## Searching crystals of space group P3m1 that contain sulfur for one with the wanted effective hole mass

I went looking among 13 crystals of space group P3m1 that contain sulfur for one with an effective hole mass of 1.5 mₑ (tolerance 0.1 mₑ), running GPAW 26.7.0 with LDA on one candidate after another. Before these calculations I had relaxed the crystal structures with rev-vdW-DF2. Earlier calculations give the band gap for each candidate, as follows:

| candidate | band gap (eV) |
|---|---|
| Sn3Se5S | 0.36 |
| W4Se7S | 0.78 |
| Zr2SeS3 | 0.40 |
| PtSn2SeS5 | 0.41 |
| ScGe2BiS5 | 0.81 |
| WMoTe2SeS | 0.49 |
| PtSnS4 | 0.59 |
| InGe2BiS5 | 0.67 |
| ZrSn2SeS5 | 0.49 |
| WMoSe3S | 0.75 |
| ZrHfSn2Se4S4 | 0.41 |
| HfSn2SeS5 | 0.51 |
| BePbS2 | 0.30 |

I chose with one rule in mind: for crystals of space group P3m1 that contain sulfur, earlier results show the band gap and the effective hole mass mostly rise together, so a larger band gap points to a larger effective hole mass.

The first candidate was WMoTe2SeS. Its effective hole mass is 1.1 mₑ. That was too low. I tried InGe2BiS5 next, with a band gap of 0.67 eV, which is larger, and found 1.3 mₑ. Too low. Next I took WMoSe3S, whose band gap is larger (0.75 eV), and got 0.9 mₑ. This didn't follow the rule: WMoSe3S took me further from the target. Evidently band gap doesn't decide everything, so I continued. As the last result was too low, the search moved to a larger band gap and took ScGe2BiS5 (0.81 eV), giving 1.5 mₑ. So this is the crystal I was looking for, and I stopped after four runs.